We want to find the thickness of a film with (110) faces at which Pd (fcc) has a mean nearest-neighbour distance of 2.6817 Å, within 0.0008 Å. The runs are done with PBEsol, using the unnamed code. It is worth stating the constraint explicitly: the only settings available for runs are 5.5, 11, 16.4 and 21.9 Å.

A first run at 5.5 Å yields 2.6802 Å. The first run used a setting at one end of the available range, and its value came out too low. Only settings on one side remain, so the next run uses 16.4 Å. It gives 2.7030 Å. With the target between the values at 5.5 Å and 16.4 Å, we choose 11 Å, which sits between them, and get 2.6822 Å. This result is within the tolerance, so the search is finished.